Calculations with MS2 in VASP 6.6.1 seek the biaxial strain in the (11-20) plane at which the density of Mg3Sb2 (P-3m1) equals 4.050 g/cm³, within 0.005 g/cm³. Calculations are available only at -1, -0.5, 0, +0.5 and +1 %.

At 0 %, the first result is 4.061 g/cm³. The last result was too high. In general, stretching a crystal usually lowers its density. This led to +1 % as the next setting, with a result of 4.013 g/cm³. The runs at 0 % and +1 % enclose the target. The next run, at +0.5 %, gives 4.037 g/cm³. The search found no setting within the tolerance. The target of 4.050 g/cm³ falls between the results for 0 % and +0.5 %. No setting lies between these two. The best result is that for 0 %, 4.061 g/cm³. A linear estimate puts the target at about +0.23 %.